### Adjustment of the strain along [001] under uniaxial stress for a chosen mean nearest-neighbour distance of Ni2Pd3PtSi3 (Amm2)

I searched for the strain along [001] under uniaxial stress at which the calculated mean nearest-neighbour distance of Ni2Pd3PtSi3 (Amm2) equals 2.3587 Å within 0.0004 Å. All runs used PBEsol in VASP. I could run the calculations only at the following settings: -2, -1, 0, +1 and +2 %.

At 0 %, the first calculation yielded 2.3576 Å.

The last result was too low, and because stretching a crystal usually moves its atoms apart, the following run used +2 %. It returned 2.3595 Å.

A linear estimate from the last two results puts the target near +1.2 %. I used the closest available setting, +1 %, which gave 2.3586 Å.

The result meets the target of 2.3587 Å within the tolerance, which ended the search after three runs.